Picking a crystal by its formation energy: a look at crystals of space group P4/mmm that contain sulfur

Which of 9 crystals of space group P4/mmm that contain sulfur has a formation energy of −0.3094 eV/atom, within 0.0400 eV/atom? To find out, we calculate the formation energy with MACE-MPA-0 in MACE, one candidate at a time.

Previous calculations provide a starting point: the volume per atom of each candidate, shown here.

| candidate | volume per atom (Å³) |
|---|---|
| Y8Te3SO8 | 18.74 |
| SrRuSO2 | 16.15 |
| SnPb3S4 | 26.70 |
| Cd2TeS | 25.08 |
| ZnPb3Te2S2 | 29.63 |
| CaRhSO2 | 15.72 |
| La2AlGaS6 | 20.78 |
| YCd4SbS4 | 25.74 |
| MgSnTeS | 26.04 |

For crystals of space group P4/mmm that contain sulfur, earlier results show that volume per atom and formation energy tend to rise together: a larger volume per atom mostly means a higher formation energy. We use this to pick the next candidate.

YCd4SbS4 goes first, and its formation energy comes out at −0.6287 eV/atom. That falls short of the target, which points to a larger volume per atom. The choice is SnPb3S4, with a volume per atom of 26.70 Å³, and it comes out at −0.5053 eV/atom. A straight line through the last two results puts the target at a volume per atom of about 28.22 Å³. Of the crystals left, ZnPb3Te2S2 comes closest, at 29.63 Å³, and it gives −0.3214 eV/atom. That settles it: this crystal is the one we were after.